The question is which pressure brings the lattice parameter c of Mg2Zn3O5 (I-4m2) to 21.8453 Å within 0.0500 Å. It is answered by runs with LDA in CP2K. The available settings are limited to 0, 3, 6 and 12 GPa.

At 12 GPa, the first calculation gives 21.3037 Å. So far the value is too low. It is known that pressure usually shortens the lattice parameters. This points to 6 GPa as the next setting. The result is 21.8213 Å. This lies within the tolerance. The search ends after two runs.